### Crystals of space group P3m1: looking for a suitable elastic constant C12

I looked for one of 9 crystals of space group P3m1 with an elastic constant C12 of 22.05 GPa within 1.00 GPa, calculating the candidates one by one with PET-MAD-S 1.6+D3(BJ) in UPET 0.3.1.

The table below gives the volume per atom for each candidate, taken from earlier calculations.

```
candidate,volume per atom (Å³)
AlCuTe2,27.068
Al3As2P,21.780
In3As2P,27.090
Mg3CdSeS3,23.815
HfSiC2,12.965
Ga3As2P,21.591
ZnCd3Br2Cl6,24.692
GaIn3TeSe3,29.421
Hf2Se3S,24.340
```

Within crystals of space group P3m1, earlier results point to a lower elastic constant C12 for those with a larger volume per atom in most cases, so I used that as a guide.

The first candidate was Hf2Se3S, with an elastic constant C12 of 24.72 GPa. That is too high, so the next candidate had a larger volume per atom: AlCuTe2, at 27.068 Å³. It gave 42.78 GPa. So AlCuTe2 broke the rule of thumb by moving away from the target, and the volume per atom isn't all that matters. The search carries on from here. Since the result is above the target, I picked GaIn3TeSe3, whose volume per atom is larger, at 29.421 Å³. It came out at 21.38 GPa. So this is the crystal in question, and the search ended after three runs.